Calculations with r2SCAN, done in GPAW 26.7.0, are used to find the pressure at which the effective electron mass of ZrHf2TiO8 (Cm) comes to 1.108 mₑ, within a tolerance of 0.007 mₑ. For reference, the available settings are 0, 2, 4 and 8 GPa, and no others.

A first run is made at 0 GPa. The result is 1.181 mₑ. A value above the target at the outermost setting leaves settings on one side only. The next, 4 GPa, yields 1.109 mₑ. With this, the target of 1.108 mₑ is reached within the tolerance, and no further runs are needed.